# A crystal with a chosen maximum atomic spin moment from among films that contain nickel

We search 12 films that contain nickel for one with a maximum atomic spin moment of 1.9 μB (to within 0.1 μB), calculating candidates one by one with PBE in VASP 6.6.1.

The table below lists the density of states near the Fermi level for every candidate, taken from earlier calculations.

```
candidate,crystal structure,film,DOS within 0.2 eV of the Fermi level (states/eV per atom)
Fe2Ni3(001),–,"13 Å, Ni at the surface",0.98
Ni2H(11-20),R-3m,6.4 Å,1.10
Ni3Cu(10-10),–,"9 Å, Cu at the surface",1.62
CoNiB(010),Ima2,7.5 Å,0.98
Co5NiRu(010),Cm,5.1 Å,1.45
Co3NiB2(110),Fmm2,3.6 Å,1.15
ErNiRuSi2(100),I-4m2,4.0 Å,1.50
MnNiTe2(10-10),P-3m1,7.0 Å,0.64
MnNiP(010),Pnma,3.4 Å,0.71
Fe5Ni(010),Cmmm,18.1 Å,1.01
FeNi6(100),C2/m,12.4 Å,1.35
Ni2AuPt(110),–,"8 Å, Au at the surface",1.44
```

In earlier results for films that contain nickel, candidates with a higher density of states near the Fermi level were mostly those with a smaller maximum atomic spin moment. This informs which one we try next. We start with FeNi6(100), which gives 2.7 μB. To bring the value down, the search moves to a higher density of states near the Fermi level and takes Ni3Cu(10-10) (1.62 states/eV per atom), which gives 0.6 μB. By a linear estimate the target lies at a density of states near the Fermi level of about 1.45 states/eV per atom. Co5NiRu(010) (1.45 states/eV per atom) is the nearest candidate left and gives 1.9 μB. This crystal is the one we were looking for, and the search ends here after three runs.